## Which of the crystals of three elements has the wanted minimum direct gap

The task is to find which of 8 crystals of three elements has a minimum direct gap of 0.8 eV, within 0.1 eV. The minimum direct gap is calculated for one candidate at a time, with vdW-DF2 in SIESTA. The calculations use crystal structures that had already been relaxed with another method, r2SCAN+rVV10. What we know beforehand is the mean atomic mass of every candidate, listed here:

```
candidate        mean atomic mass (u)
SnPS3 (Pc)                      49.17
InBN2 (Pmm2)                    38.41
ZnPbSe2 (P-6m2)                107.63
GePS3 (Pc)                      39.96
AlGeTe3 (P-31m)                 96.48
GaBN2 (Pmm2)                    27.14
AlBN2 (Pmm2)                    16.45
SiPS3 (Pc)                      31.05
```

To decide which candidate to try, we rely on earlier results for crystals of three elements, in which those with a higher mean atomic mass mostly have a smaller minimum direct gap.

We start with SnPS3 and obtain a minimum direct gap of 2.2 eV.

That is too high, so the next candidate should have a higher mean atomic mass: AlGeTe3, with 96.48 u, which gives 1.2 eV.

The result is too high, so we pick ZnPbSe2, which has a higher mean atomic mass of 107.63 u. Its calculation gives 0.3 eV.

After three runs, the search stops without finding the crystal it was meant to find. The rule behind the search and the values obtained so far place the wanted mean atomic mass between 96.48 u and 107.63 u, but no remaining candidate has a mean atomic mass in that range. Of the crystals computed, AlGeTe3 came closest, with 1.2 eV.